A crystal with an effective electron mass of 0.70 mₑ, within a tolerance of 0.02 mₑ, is sought among 10 crystals of four elements. Calculations are performed one crystal at a time, with LDA in ABINIT. The crystal structures used here had previously been relaxed with PBEsol. The minimum direct gap of each candidate is known from earlier calculations and is listed below.

| candidate | structure | minimum direct gap (eV) |
|---|---|---|
| RbKIBr | P4/mmm | 3.75 |
| K2TaSbO6 | Fm-3m | 2.54 |
| MgZnSeS | P3m1 | 1.51 |
| Ba2CuIO2 | R-3m | 2.11 |
| K2TaPO6 | Fm-3m | 2.84 |
| K2TaAsO6 | Fm-3m | 1.92 |
| YAl2InN4 | P3m1 | 1.38 |
| ScAl2InN4 | P3m1 | 1.62 |
| KAg2PS4 | I-42m | 1.65 |
| BaCaHf2O6 | Pm | 3.73 |

Earlier results for crystals of four elements show that those with a larger minimum direct gap mostly have a larger effective electron mass. This is used to guide the choice of candidates. YAl2InN4 was calculated first and yielded 0.22 mₑ. Being below the target, the result points to a larger minimum direct gap. For K2TaPO6 (minimum direct gap 2.84 eV), the calculation gave 0.71 mₑ. The result lies within the tolerance, and the crystal is taken as the one that was looked for.